**Following the mean nearest-neighbour distance of Al4Sb3As (Cm) as the thickness of a film with (010) faces changes, up to the target value**

The question here is at which thickness of a film with (010) faces the mean nearest-neighbour distance of Al4Sb3As (Cm) reaches 2.553 Å, within 0.001 Å, and we answer it with SevenNet-0 calculations in SevenNet 0.13.0. We're limited here, because the only settings available for a run are 4.3, 6.4, 8.6 and 10.7 Å.

We start at 10.7 Å, which gives 2.561 Å.
The first run lay at the limit of the available settings, and its value is too high. Of the settings left, 8.6 Å is taken next. The result is 2.553 Å.
This lands close enough to 2.553 Å, so we are done after two runs.